The aim is to find the biaxial strain in the (001) plane at which Ta2O5 (Cmmm) has a volume per atom of 12.87 Å³, within 0.05 Å³. The runs were made with PBEsol in VASP. Only the settings -3.6, -2.4, -1.2 and 0 % are available for runs.

The first run, at -2.4 %, gives 13.20 Å³. Here the value is too high, and stretching a crystal usually gives it more volume. This points to -3.6 % as the next setting, which yields 12.90 Å³. This is close enough to the target to fall within the tolerance, and the search finishes with two runs.